# Matching a desired band gap within a set of crystals that contain chlorine

Here we search 11 crystals that contain chlorine for one with a band gap of 8.090 eV, accepting a deviation of 0.300 eV. The calculations, made one candidate at a time, use HSE06 in VASP 6.6.1. The crystal structures used here had previously been relaxed with PBEsol.

For every candidate the mean atomic mass is already known, as listed in the following table.

```
candidate,structure,mean atomic mass (u)
MgCoAsCl,P3m1,48.4
CsRbGe2Cl6,Pm,57.6
LaCN2Cl,P2_1/m,42.9
Cs2GaAgCl6,P4/mmm,65.6
NaCl,rock salt,29.2
Li2ClF,P4/mmm,17.1
Cs2WCl6,Fm-3m,73.6
Cs2LiGaCl6,P4/mmm,55.5
Cs2GeCl6,Fm-3m,61.2
Li3ClO,Pm-3m,14.5
TlHClF,Ima2,65.0
```

Within crystals that contain chlorine, earlier results show that the band gap is mostly smaller when the mean atomic mass is higher. This observation guides the choice that follows.

A first calculation is made for Cs2GeCl6. The result is 3.574 eV. Since the value is too low, the next candidate should have a lower mean atomic mass. We take NaCl (29.2 u) and find 6.559 eV. The result falls short of the target. Following the rule of thumb, we move to a lower mean atomic mass and calculate Li2ClF, whose mean atomic mass is 17.1 u. The result is 8.070 eV. This crystal therefore meets the target of 8.090 eV, and the search is complete. It took three runs.